**Tuning the mean nearest-neighbour distance of V3Mn3Ga2N2 (P-4m2) through the biaxial strain in the (110) plane**

For V3Mn3Ga2N2 (P-4m2), where does the mean nearest-neighbour distance hit 2.065 Å, to within 0.001 Å, as we vary the biaxial strain in the (110) plane? We find out with PBE in the unnamed code. We're limited here, because the only settings available for a run are -1.5, -1, -0.5 and 0 %.

First we try 0 %. That gives 2.083 Å. What we have so far is too high. Physics helps here: stretching a crystal usually moves its atoms apart. Following that, the next setting is −1 %, and it gives 2.071 Å. Drawing a straight line through the last two points puts the target near −1.50 %, so we go to −1.5 %, the closest available setting, and get 2.066 Å. This lands close enough to 2.065 Å, so we are done after three runs.